Which of the crystals of space group I-4 has the wanted elastic constant C13

Here we search 10 crystals of space group I-4 for an elastic constant C13 of 49.54 GPa, allowing 0.90 GPa. The calculations use PET-OMat-S in UPET and treat one candidate at a time.

For reference, we list the mean nearest-neighbour distance of each candidate. These values come from earlier calculations.

```
candidate   mean nearest-neighbour distance (Å)
Ga2HgSe4                                  2.495
AlGa4As5                                  2.486
HfGe5N8                                   1.872
AlCuSiSe4                                 2.357
AlGa4P5                                   2.382
InGe2BiP4                                 2.467
LiFeAsO4                                  1.815
GaCu2BiSe4                                2.500
BaCaWMoO8                                 1.942
LiZnAsO4                                  1.807
```

The choice is guided by what earlier results show for crystals of space group I-4. Within this group, a larger mean nearest-neighbour distance mostly comes with a lower elastic constant C13.

We begin with Ga2HgSe4, which gives 24.97 GPa. The result is below the target. We therefore choose a candidate with a smaller mean nearest-neighbour distance, namely AlCuSiSe4 at 2.357 Å, and obtain 30.03 GPa. The last two results give a linear estimate. The target should lie at a mean nearest-neighbour distance of about 1.825 Å. Among those left, LiFeAsO4 is closest at 1.815 Å. It yields 46.96 GPa. This is too low, so we turn to a crystal with a smaller mean nearest-neighbour distance: LiZnAsO4, whose mean nearest-neighbour distance is 1.807 Å. It gives 49.95 GPa. With this, the target of 49.54 GPa is met, and the search among the crystals ends.